The goal is a formation energy of −0.67 eV/atom, with a tolerance of 0.09 eV/atom, among 12 crystals that contain titanium. We work through them one by one with PBEsol calculations in GPAW.

The table gives the mean atomic mass for each candidate, which we have already.

```
candidate	structure	mean atomic mass (u)
Zr3Ti2Si3	P6_3/mcm	56.71
HfTiMoN3	I4mm	60.72
TiNbGe	P-62m	71.13
TiRuSi4	R-3m	43.55
Ti2Ta	cubic Laves	92.23
Ti3GeN4O2	P1	30.43
BaTi2SnO6	P4/mmm	44.78
LuTi2S4I	P4/mmm	65.73
Mg4TiSnO8	F-43m	27.98
TiSe	NiAs type	63.42
TiV2N	P4/nmm	40.94
TiGe	Pnma	60.25
```

For crystals that contain titanium, the mean atomic mass and the formation energy have mostly risen together in earlier results: a higher mean atomic mass, a higher formation energy. That tells us where to look next. First we calculate TiV2N. The result is −0.97 eV/atom. We're under the target, so the next candidate should have a higher mean atomic mass. BaTi2SnO6 has 44.78 u, and it comes out at −2.72 eV/atom. The rule of thumb doesn't hold for BaTi2SnO6: the result got further from the target, so other things matter besides the mean atomic mass. Since that's too low, we look for a higher mean atomic mass. For TiNbGe the mean atomic mass is 71.13 u, and the result is −0.62 eV/atom. This result falls within the tolerance, which makes this crystal the one being looked for.